### A search of point defects in crystals that contain germanium for a given maximum gap near the Fermi level

Which of the 10 point defects in crystals that contain germanium has a maximum gap near the Fermi level of 0.65 eV? A result within 0.05 eV is accepted, and the maximum gap near the Fermi level is obtained for each candidate separately from r2SCAN calculations in the unnamed code.

The following values of the distance to the site's neighbours are available from earlier calculations.

```
candidate    crystal structure                      defect  mean distance to neighbours (Å)
BeCdGe2As4                 I-4  Al-doped, cell of 40 atoms                            2.469
ZnAg2GeTe4                 I-4  Si-doped, cell of 32 atoms                            2.546
Si3Ge5Sn2                   C2  Al-doped, cell of 30 atoms                            2.471
GeSn4Te5                    I4  In-doped, cell of 40 atoms                            3.185
Si4GeC5                    R3m  Bi-doped, cell of 40 atoms                            2.162
Ge2SnO6                     C2  Bi-doped, cell of 36 atoms                            2.109
Ge                     diamond  Ta-doped, cell of 32 atoms                            2.529
Al6Ge5                    R-3c  Si-doped, cell of 66 atoms                            2.574
Ti2Pt2SiGe               P-4m2  Cu-doped, cell of 48 atoms                            2.503
Sc2Ge2Te4Se                 Cm  Zn-doped, cell of 36 atoms                            2.965
```

Earlier results for point defects in crystals that contain germanium show a tendency for a larger distance to the site's neighbours to go with a smaller maximum gap near the Fermi level, and this tendency guides the search.

Si-doped ZnAg2GeTe4 is calculated first. The result is 0.53 eV.

The value lies below the target. A candidate with a smaller distance to the site's neighbours is therefore needed, and Al-doped BeCdGe2As4, with 2.469 Å, is calculated, giving 0.64 eV.

This crystal is therefore the one sought, and the search is ended.